**Finding the pressure that gives ZrHfCl8 (P2) the wanted minimum direct gap**

This page tracks a search: what pressure brings the minimum direct gap of ZrHfCl8 (P2) to 4.2 eV, to within 0.1 eV? The calculations use HSE06 in VASP. All structures come from a prior relaxation with PBE+D3(BJ). We pick the answer from 0, 2, 4 and 8 GPa, because those are the only settings we can run.

At 0 GPa, the first calculation yields 4.9 eV. Our first run sits at an extreme setting, and its value comes out too high. Only settings on one side remain, so we try 4 GPa next, which gives 4.5 eV. A straight line through the last two points meets the target at roughly 7.0 GPa. At 8 GPa, the nearest setting, we get 4.2 eV. With this result inside the tolerance, the search is complete.